Screening crystals of space group P3m1 that contain sulfur for a chosen density

Which of 11 crystals of space group P3m1 that contain sulfur has a density of 4.99 g/cm³, within 0.20 g/cm³? I calculated the density with WC in GPAW 26.7.0, one candidate at a time. The mean atomic mass of each candidate is already known and is listed below.

```
candidate,mean atomic mass (u)
Be3CdS4,33.5
MgCdSeS,61.9
Mg6SeS5,32.1
Hg2TeS,140.2
CdHg3S4,105.3
Cd6SeS5,76.1
Zn3HgSe2S2,77.3
MgZnCdS3,49.7
Pb3TeSeS,143.4
MgCd2S3,57.6
Mg3HgSe2S2,61.9
```

Among crystals of space group P3m1 that contain sulfur, earlier results show that those with a higher mean atomic mass mostly have a higher density. I used this to guide the choice. I started with Mg6SeS5, which gives 2.30 g/cm³. That is too low, so I turned next to a crystal with a higher mean atomic mass: Zn3HgSe2S2, whose mean atomic mass is 77.3 u. It gives 5.76 g/cm³. Since the result is too high, the next candidate has a lower mean atomic mass. I chose MgCdSeS (61.9 u), which gives 4.06 g/cm³. A straight line through the last two results puts the target at a mean atomic mass of about 70.3 u. Of the remaining candidates, Cd6SeS5 comes closest (76.1 u), and it gives 5.02 g/cm³. This is the crystal sought, with a value that matches 4.99 g/cm³ within the tolerance.